Na2In3Pb3 (Pmmm): setting the density with the share of Pb replaced by Sn

At what share of Pb replaced by Sn does the density of Na2In3Pb3 (Pmmm) come to 5.8 g/cm³, within 0.1 g/cm³? Calculations with PBE in VASP 6.6.1 answer this. The available settings are limited to 0, 33.3, 66.7 and 100 %.

Our first try is at 33.3 %, which gives 6.9 g/cm³. That is too high, and a single run doesn't tell us which way to go, so a second run is made at 100 %. It gives 5.8 g/cm³. That is within the tolerance, so the search ends here.